At which number of layers does the effective electron mass of CdCl2 (R-3m) reach 0.395 mₑ, within 0.005 mₑ? We answer this with r2SCAN+D3(BJ) calculations in VASP 6.6.1. Keep in mind that runs exist for 1, 2, 3 and 5 layers only.

At 1 layer, the first calculation gives 0.472 mₑ. With 2 layers, the next run gives 0.415 mₑ. This is the only direction left, because the first run used the last setting at one end of the range and its value was too high. The direction was right, the step too small. At 3 layers, further along, the result is 0.395 mₑ. The result is within the tolerance, and the search is finished after three runs.